# Picking a candidate from crystals of four elements by elastic constant C11

This memo tracks a search through 10 crystals of four elements for an elastic constant C11 of 86.63 GPa, within 9.00 GPa. Each candidate is run separately with PBEsol in VASP. Earlier calculations give the following mean nearest-neighbour distance for each candidate.

```json
[
  {"candidate": "Zn3CdTe3Se", "structure": "P3m1", "mean nearest-neighbour distance (Å)": 2.606},
  {"candidate": "Al2Ga4Sb3As3", "structure": "P3m1", "mean nearest-neighbour distance (Å)": 2.515},
  {"candidate": "MgPb2SeS2", "structure": "I4/mmm", "mean nearest-neighbour distance (Å)": 2.718},
  {"candidate": "Cu2HgSiS4", "structure": "I-42m", "mean nearest-neighbour distance (Å)": 2.234},
  {"candidate": "Rb2TaNbO6", "structure": "P4/mmm", "mean nearest-neighbour distance (Å)": 2.179},
  {"candidate": "BeAl2SiN4", "structure": "I-42m", "mean nearest-neighbour distance (Å)": 1.797},
  {"candidate": "LaSc2S4I", "structure": "P4/mmm", "mean nearest-neighbour distance (Å)": 2.584},
  {"candidate": "BaCaSn2O6", "structure": "Fm-3m", "mean nearest-neighbour distance (Å)": 2.207},
  {"candidate": "Al4Bi2SbAs", "structure": "P-42m", "mean nearest-neighbour distance (Å)": 2.591},
  {"candidate": "LiInPtSn", "structure": "F-43m", "mean nearest-neighbour distance (Å)": 2.849}
]
```

Earlier work on crystals of four elements gives a useful rule of thumb: larger mean nearest-neighbour distance, mostly lower elastic constant C11. That is what steers the next pick. Our first run is on Cu2HgSiS4, which gives 112.26 GPa. The result is above target, so a larger mean nearest-neighbour distance is called for. Al2Ga4Sb3As3 has 2.515 Å and comes out at 110.29 GPa. Too high. Next is LaSc2S4I, whose mean nearest-neighbour distance is larger at 2.584 Å, and it gives 88.66 GPa. The search is done, since this crystal is the match. Total: three runs.